For 10 crystals of space group P3m1, the question is which one has a mean nearest-neighbour distance of 1.8250 Å within 0.0300 Å. Runs use MACE-MPA-0 with MACE, one crystal at a time. For every candidate the mean atomic mass is available beforehand:

| candidate | mean atomic mass (u) |
|---|---|
| ZrHfTiN3 | 59.93 |
| Co2CuW | 91.31 |
| Fe2Co3Ni | 57.86 |
| Al3Ga3AsP5 | 43.33 |
| YAl2BN4 | 26.21 |
| Sc2BN3 | 23.79 |
| YGaAs2 | 77.12 |
| Zn2Cd2TeS3 | 72.42 |
| Zn3TeSeS | 72.46 |
| LaYTe3 | 122.12 |

Within crystals of space group P3m1, earlier data link a higher mean atomic mass with a larger mean nearest-neighbour distance in most cases. This guides the choice, and the rule is not applied beyond crystals of space group P3m1.

A first calculation for Al3Ga3AsP5 yields 2.3939 Å. The result exceeds the target. Next is Sc2BN3, whose mean atomic mass is lower at 23.79 u, and it gives 1.8338 Å. This crystal is the one that was looked for. No further candidates are checked.